# Picking one of the crystals of space group R3m that contain phosphorus by its Young's modulus

Among 10 crystals of space group R3m that contain phosphorus, one with a Young's modulus of 104.80 GPa is wanted. Results within 2.00 GPa count as a match. The Young's modulus comes from PBEsol calculations in the unnamed plane-wave code, done for one candidate after another. The next table shows one value per candidate. It is the volume per atom, taken from earlier calculations.

| candidate | volume per atom (Å³) |
|---|---|
| GaIn6P7 | 24.64 |
| InBP2 | 17.86 |
| Ga4In3P7 | 22.34 |
| AlIn3Sb3P | 30.62 |
| AlIn4As2P3 | 25.39 |
| Cs4CdAsP | 44.67 |
| Ga2In3As3P2 | 24.86 |
| In5SbAsP3 | 27.67 |
| Ga3In2P5 | 22.18 |
| Al2SbP | 24.54 |

The choice of candidate follows earlier results. For crystals of space group R3m that contain phosphorus, the Young's modulus mostly falls as the volume per atom rises. I started with In5SbAsP3. The calculation gives 68.68 GPa. Since the value is too low, the search moves to a smaller volume per atom. The next candidate is InBP2, with 17.86 Å³. It gives 110.68 GPa. A straight line through the last two results puts the target at a volume per atom of about 19.23 Å³. Of the remaining candidates, Ga3In2P5 comes nearest, with 22.18 Å³. It gives 105.56 GPa. This crystal meets the target. No further candidates need to be checked.